We have 8 films with (010) faces and want the one whose ionisation energy is 5.95 eV, give or take 0.03 eV. Each candidate is calculated separately with PBEsol+U in VASP 6.6.1. The crystal structures were relaxed beforehand with PBEsol, not with the method used for these values. Previous calculations have already provided the band gap of all candidates, as shown here:

| candidate | crystal structure | film | band gap (eV) |
|---|---|---|---|
| CdGeSnO4(010) | – | 10 Å, Ge at the surface | 1.51 |
| Cd2SnO4(010) | – | 10 Å, Cd at the surface | 0.70 |
| HfTiO4(010) | P2_1/m | 3.8 Å | 4.37 |
| ZnCdSnO4(010) | – | 10 Å, Zn at the surface | 1.11 |
| MgCdSnO4(010) | – | 10 Å, Mg at the surface | 1.36 |
| SrFeCuO3(010) | Amm2 | 7.9 Å | 0.62 |
| Li2TiO3(010) | Immm | 7.9 Å | 3.49 |
| Zn3SeS2(010) | Imm2 | 11.6 Å | 2.30 |

For films with (010) faces, previous results suggest that the band gap and the ionisation energy tend to rise together. So a candidate with a larger band gap is likely to have a higher ionisation energy as well.

The first candidate is MgCdSnO4(010), and its ionisation energy comes out at 6.52 eV. To bring the value down, the next candidate needs a smaller band gap. That is SrFeCuO3(010), with 0.62 eV, which gives 4.09 eV. The linear estimate through the last two runs is a band gap near 1.19 eV. The best match left is ZnCdSnO4(010), with 1.11 eV, giving 6.78 eV. A linear estimate from the last two results suggests a band gap of about 0.96 eV. Among those left, Cd2SnO4(010) is closest with 0.70 eV. Its result is 5.97 eV. So this crystal is the one, found after four runs.